We seek the pressure at which MgH2 (rutile) has a density of 1.442 g/cm³, to within 0.009 g/cm³, and determine it with PW91 calculations in VASP. For this question the available settings are 0, 2.5, 5 and 7.5 GPa, and the answer must be drawn from among them.

The first run, at 2.5 GPa, gives 1.505 g/cm³. It helps here to recall that pressure raises the density. The value obtained so far is too high, so the next run uses 0 GPa, on the side this indicates, and yields 1.437 g/cm³. This is close enough to the target, and no further run is needed.